### Search over biaxial strain in the (0001) plane for a target in-plane stress in NiO2 (P-3m1)

This search aimed to find the biaxial strain in the (0001) plane that brings the in-plane stress of NiO2 (P-3m1) to −5.758 GPa, within 0.600 GPa. All runs used PBE+D3(BJ) in the unnamed code. Only the settings -1.5, -0.75, +0.75 and +1.5 % were available for the runs.

The search began at +1.5 %. The result was 5.645 GPa. Because more stretching needs more tensile stress and the last result was too high, the next setting followed directly: −0.75 %. Its run gave −3.015 GPa. Following a straight line through the last two points, the target should be reached near −1.46 %. We used −1.5 %, the nearest available setting, and obtained −6.164 GPa. This was close enough to −5.758 GPa, which ended the search after three runs.